We want the biaxial strain in the (0001) plane at which BiSbTe2S (R3m) has a strain normal to the plane of 1.062 %, give or take 0.200 %. I used PBE+D3(BJ) in VASP to find it. At the moment the only settings I can compute are -2, -1, +1 and +2 %.

I started at +1 %. That gives -1.136 %. The current value is too low. The relevant fact here is that a crystal that is stretched in a plane usually gets thinner across it. Following it, the next setting is -2 %. That run gives 2.187 %. Drawing a straight line through the last two points puts the target near -1.0 %. The nearest setting I can use is -1 %. It gives 1.079 %. That is within the tolerance, so the search stops here.